The task is to find, among 9 crystals that contain aluminium, a crystal whose elastic constant C33 is 166.9 GPa, with a tolerance of 20.0 GPa. Each candidate is calculated in turn using LDA in VASP. The following table shows the mean nearest-neighbour distance of the candidates, as found in earlier calculations.

```
candidate	mean nearest-neighbour distance (Å)
Al2AsP (R3m)	2.380
AlGa2Sb3 (P3m1)	2.628
Al3InSb4 (P-4m2)	2.674
LiAlSe2 (R-3m)	2.582
AlBP2 (R3m)	2.066
ScAlGaN3 (P3m1)	2.089
Li5AlTeN2 (P4/mmm)	2.058
AlBN2 (R3m)	1.644
AlBAs2 (R3m)	2.166
```

Earlier results for crystals that contain aluminium show that those with a larger mean nearest-neighbour distance mostly have a lower elastic constant C33. This guides the choice of the next candidate.

The search begins with LiAlSe2, for which the calculation gives 87.7 GPa. That is too low, so the next candidate is a crystal with a smaller mean nearest-neighbour distance: Al2AsP, whose mean nearest-neighbour distance is 2.380 Å. It gives 158.8 GPa. This crystal is therefore the one we were looking for, and no further candidates need checking.